# Adjusting biaxial strain in the (0001) plane to reach a target static permittivity in Ba2CuO2F (R-3m)

For Ba2CuO2F (R-3m), the biaxial strain in the (0001) plane is varied until the static permittivity comes to 11.8 within 0.1, with each run calculated by r2SCAN+D3(BJ)-ATM in the unnamed code. We can run the calculations at -1, 0, +1 and +2 %, and at no other settings.

At 0 %, the first result is 11.0. As the value is below the target and the direction is not yet known, a run at +2 % follows. The result is 11.8. The search is complete after two runs, since the value meets the tolerance.